**Search among antimony-doped crystals for a given change in volume per atom**

Target: a change in volume per atom of 2.4 %, within 0.1 %, among 10 antimony-doped crystals. Each candidate is calculated in turn with SevenNet-l3i5 in SevenNet.

Earlier calculations provide the distances to the site's neighbours below for the candidates.

```
candidate	crystal structure	defect	mean distance to neighbours (Å)
InPbTe2	R-3m	Sb-doped, cell of 28 atoms	3.11
CoCu2SnS4	I-42m	Sb-doped, cell of 32 atoms	2.63
LiPtF6	R-3	Sb-doped, cell of 32 atoms	1.92
Cu2HgSiTe4	I-42m	Sb-doped, cell of 40 atoms	2.87
Si2Ge	P-3m1	Sb-doped, cell of 24 atoms	2.61
ZnAg2SiS4	Pc	Sb-doped, cell of 32 atoms	2.44
CdZnS2	P3m1	Sb-doped, cell of 32 atoms	2.66
CdCu2SnSe4	I-42m	Sb-doped, cell of 32 atoms	2.68
BaSrHfTaO6	F-43m	Sb-doped, cell of 40 atoms	2.26
Si2Ge3Sn	P3m1	Sb-doped, cell of 24 atoms	2.61
```

The choice is guided by earlier results for antimony-doped crystals: where the distance to the site's neighbours is larger, the change in volume per atom is mostly smaller. Sb-doped CoCu2SnS4 comes first and gives 3.9 %. Too high, so we move to a larger distance to the site's neighbours: Sb-doped InPbTe2, with 3.11 Å, gives 1.0 %. Linear estimation from the last two results suggests a distance to the site's neighbours near 2.88 Å. Among the remaining crystals, Sb-doped Cu2HgSiTe4 with 2.87 Å is closest and gives 1.7 %. The result is too low. Next is Sb-doped CdZnS2, whose distance to the site's neighbours is smaller (2.66 Å), giving 2.4 %. The result meets the target of 2.4 % within tolerance, and the search ends with this crystal after four runs.